Adjusting biaxial strain in the (001) plane to obtain a given volume per atom for ZrO2 (P4_2/nmc)

Aim: the biaxial strain in the (001) plane that brings the volume per atom of ZrO2 (P4_2/nmc) to 11.559 Å³, within 0.010 Å³. Method: SevenNet-l3i5 in SevenNet 0.13.0. The protocol allows runs at -1.5, -1, -0.5 and 0 % and at no other settings.

The first run, at 0 %, gives 11.744 Å³. The last run left the value too high. Given that stretching a crystal usually gives it more volume, the next setting should be -0.5 %. With it I get 11.653 Å³. Drawing a straight line through the last two runs puts the target at roughly -1.02 %. I take -1 %, the nearest available, and get 11.562 Å³. That meets the target of 11.559 Å³ within the tolerance, and the search ends after three runs.